Candidates from a set of 12 crystals that contain potassium are calculated one at a time with WC in GPAW 26.7.0, until one shows a band gap of 0.77 eV within 0.08 eV. Before these calculations, the crystal structures are relaxed with PBE.

The table below lists the mean atomic mass of each candidate, which is known beforehand.

```
candidate         structure  mean atomic mass (u)
KNbO3      cubic perovskite                  36.0
KAu4GeSn               Ima2                 145.5
KLiNb2O6                R32                  32.8
K4CdP2                 R-3m                  47.2
K4HgP2                 R-3m                  59.8
KBiO2              P6_3/mmc                  70.0
K4ZnP2                 R-3m                  40.5
KNbO3                  P4mm                  36.0
K2InAuI6             P4/mmm                 115.1
KLiNb2O6                 R3                  32.8
KTaAlBiO6              P4mm                  55.2
KBiTe2                 R-3m                 125.8
```

For crystals that contain potassium, earlier results link a higher mean atomic mass to a smaller band gap in most cases, which directs the search. For KAu4GeSn, the first candidate, we obtain a band gap of 0.00 eV. Being below the target, this points to a crystal with a lower mean atomic mass, and K2InAuI6, at 115.1 u, yields 0.00 eV. Since the result is too low, the next candidate has a lower mean atomic mass. For KBiO2 (70.0 u), we obtain 0.00 eV. To bring the value up, we select K4ZnP2, whose mean atomic mass of 40.5 u is lower, and obtain 0.90 eV. The straight line through the last two results meets the target at a mean atomic mass of about 44.8 u, so K4CdP2, with 47.2 u, comes next. It gives 0.78 eV. This crystal is the one sought, and the search ends.